Among 14 crystals of space group C2 I want to find one with a band gap of 1.56 eV, within 0.10 eV. The band gap is computed with WC in SIESTA for one candidate after another. Before these calculations, the structures had been relaxed with another method, namely PBEsol. What I have to start with is the mean atomic mass of each candidate, listed below.

```
candidate       mean atomic mass (u)
Ge2Se3S                           69
Cu3AgHg2Sn2Te8                   122
Na8TiSn3O12                       32
LaYNb2O8                          45
Al2In2S5O                         46
Cd2Cu3AgSn2Se8                    87
AlInS2O                           44
Cd2CuAg3Sn2Se8                    93
Si2Se3S                           54
Sn2Se3S                           84
TaNb3P4                           73
Ta3NbP4                           95
Ge2CO6                            28
Si3Ge3N8                          30
```

Among crystals of space group C2, a higher mean atomic mass has mostly gone with a smaller band gap in earlier results, so I let that steer the search.

My first choice is Cd2CuAg3Sn2Se8, with a result of 0.00 eV. Since the value lies below the target, I choose a crystal with a lower mean atomic mass. This is Ge2Se3S (69 u), which gives 1.53 eV. Ge2Se3S meets the target of 1.56 eV with 1.53 eV, after two runs.